For TiO2 (I4_1/amd), I look for the strain along [001] under uniaxial stress that brings the band gap to 3.58 eV, with a tolerance of 0.01 eV. Each run is a G0W0@PBEsol calculation in VASP 6.6.1. Before these calculations, I relaxed the crystal structures with PBE. For this question, I am limited to -2.25, -1.5, -0.75 and 0 %.

My first run is at 0 %. The result is 3.61 eV. Since I began at an extreme setting and the value was too high, every remaining candidate lies on one side of it. I therefore move to -0.75 % and obtain 3.58 eV. The result is close enough to the target, so I end the search after two runs.